The transverse speed of sound of crystals of space group P4/mmm that contain sulfur and how to select by it

In this exercise we search among 11 crystals of space group P4/mmm that contain sulfur for one whose transverse speed of sound is 2.64 km/s within 0.05 km/s. Each candidate is calculated in turn with PET-OMAD-S in UPET.

Before any calculation, the mean atomic mass of all candidates is known. It is listed below.

\begin{tabular}{lr}
\hline
candidate & mean atomic mass (u) \\
\hline
K4SeS & 44.57 \\
HfSF2 & 62.14 \\
Sc2SeS & 50.24 \\
Ge2SeS & 64.07 \\
Sr2SeS & 71.57 \\
BaCaS2 & 60.38 \\
Ca2SeS & 47.80 \\
Li4SeS & 23.13 \\
Ba2TeS & 108.58 \\
BeHgS2 & 68.43 \\
La2SeS & 97.21 \\
\hline
\end{tabular}

For crystals of space group P4/mmm that contain sulfur, earlier results indicate that mean atomic mass and transverse speed of sound mostly run against each other. A higher mean atomic mass tends to mean a smaller value of transverse speed of sound, and we let this steer the search.

First we calculate HfSF2 and obtain a transverse speed of sound of 3.03 km/s. Since the result is too high, we choose Sr2SeS, whose mean atomic mass of 71.57 u is higher. The calculation gives 2.64 km/s. This crystal is therefore the one we were looking for.